The task: find the biaxial strain in its plane at which Nb2PdTe6 (single layer) has a mean nearest-neighbour distance of 2.7305 Å, to within 0.0007 Å. Each run is an r2SCAN calculation in VASP 6.6.1. The choice is limited to -1.5, -0.75, 0, +0.75 and +1.5 %, the only settings at which runs can be made.

The search begins at −1.5 %, which gives 2.7164 Å. So far the result is too low. We know that stretching a crystal usually moves its atoms apart, so we move to 0 % and get 2.7227 Å. A straight line through the last two runs reaches the target at about +1.86 %. The nearest available setting is +1.5 %, which gives 2.7301 Å. That is close enough to the target of 2.7305 Å, and we are done after three runs.